**Control of the lattice parameter b of BiSbTe2Se (R3m) through the share of Se replaced by S**

We sought the share of Se replaced by S at which the lattice parameter b of BiSbTe2Se (R3m) reaches 4.195 Å, within 0.002 Å. The lattice parameter b was calculated with PBE+D3(BJ) in Quantum ESPRESSO. Only 0, 33.3, 66.7 and 100 % are available as settings for the runs.

A first calculation at 33.3 % yields 4.228 Å. The value is too high, and one run does not show which way to go. A run at 66.7 % gives 4.211 Å. A straight line through the last two runs points to about 98 %. The run at 100 %, the nearest setting, gives 4.195 Å. This lies within the tolerance, which ends the search after three runs.

All runs described above are collected in the following table, in order.

```
share replaced (%),b (Å)
33.3,4.228
66.7,4.211
100,4.195
```